### Setting the mean nearest-neighbour distance of Sr2CaTi3O9 (Cmmm) by varying the strain along [010] under uniaxial stress

For Sr2CaTi3O9 (Cmmm), the mean nearest-neighbour distance depends on the strain along [010] under uniaxial stress. The aim is a mean nearest-neighbour distance of 2.0866 Å, within 0.0010 Å. We calculate it with rigid-ion Morse in LAMMPS 22 Jul 2025. Calculations are available only at the following settings: -2, -1, 0, +1 and +2 %.

The first run, at 0 %, gives 2.1052 Å.

So far the result is too high. It is known that stretching a crystal usually moves its atoms apart. The search therefore moves to -2 %. The value there is 2.0863 Å. This is within the tolerance. No further run is needed.